Ni3Sb (Pmmn): the strain along [001] under uniaxial stress needed for a target transverse strain

At which strain along [001] under uniaxial stress does the transverse strain of Ni3Sb (Pmmn) reach 0.392 %, within 0.070 %? PET-OMAD-S calculations in UPET answer this. No setting other than -2, -1, +1 and +2 % can be run.

Run one, at +2 %: -0.664 %. So far the result is too low. Because a crystal that is stretched in one direction usually shrinks across it, the search moves to -1 %. The result there is 0.373 %. This is within the tolerance, so the search ends.